# The volume per atom of NbCoAgRh (Pmmm) as a function of biaxial strain in the (001) plane

The task is to find the biaxial strain in the (001) plane at which NbCoAgRh (Pmmm) has a volume per atom of 14.61 Å³, to within 0.02 Å³. Calculations with PET-MAD-S 1.6, run in UPET, are used for this. Runs can be carried out at 0, +1, +2 and +3 %, and at no other setting.

At 0 %, the starting point, the result is 14.38 Å³. So far the value is too low. It is known that stretching a crystal usually gives it more volume. The search therefore moves to +1 %, with the result 14.50 Å³. From a linear estimate based on the last two runs, the target should be reached at roughly +1.9 %. The nearest available setting is +2 %, so the next run is made there. It gives 14.62 Å³. The result lies within the tolerance of the target value, and the search stops after three runs.